For VGa3O7 (R3m), the biaxial strain in the (11-20) plane is varied until the calculated density equals 4.68 g/cm³ within 0.01 g/cm³. All runs use r2SCAN+rVV10 in the unnamed plane-wave code. Calculations are available only at the settings -1, 0, +1 and +2 %.

Starting at 0 %, the calculation produces 4.77 g/cm³. At this stage the value was too high. It is known that stretching a crystal usually lowers its density. The search therefore turned to +2 %, and the result was 4.68 g/cm³. Since this value is within the tolerance of the target value, no further runs are needed.